At which biaxial strain in the (0001) plane does the minimum direct gap of Se (P3_221) reach 0.610 eV, within 0.010 eV? PBE+D3(BJ) calculations in Quantum ESPRESSO 7.5 answer this. The set of possible settings consists of -1, -0.5, 0, +0.5 and +1 % and nothing in between.

At 0 %, the first calculation yields 0.514 eV. The value is too low. A single run cannot show the direction, so a second run at +0.5 % follows and gives 0.562 eV. The last two runs, joined by a straight line, reach the target near +1.00 %. The run at +1 %, the nearest setting, returns 0.611 eV. That is close enough to the target 0.610 eV, and the search ends. It takes three runs in total.